The bulk modulus of crystals that contain fluorine and the choice of a suitable crystal

Using rev-vdW-DF2 in CP2K, the bulk modulus is calculated for one candidate after another, in order to find which of 8 crystals that contain fluorine reaches 24.81 GPa within 0.60 GPa.

Earlier calculations give the following values of mean nearest-neighbour distance for the candidates.

```
candidate,structure,mean nearest-neighbour distance (Å)
NaF,rock salt,2.3235
CsF,rock salt,3.0233
CsRbNaScF6,P4/nmm,2.2719
KF,rock salt,2.6707
RbF,rock salt,2.8341
Na4HF3,Pm-3m,2.3301
Na2HF,P4/mmm,2.3181
LiIn2CuF8,C2/m,2.0853
```

The choice is guided by earlier results for crystals that contain fluorine: where the mean nearest-neighbour distance is larger, the bulk modulus mostly takes a smaller value.

The first crystal calculated is KF, with a result of 32.98 GPa. Since the value is too high, a candidate with a larger mean nearest-neighbour distance is chosen, namely CsF (3.0233 Å). The calculation gives 24.60 GPa. This crystal therefore satisfies the condition, and the search ends after two runs.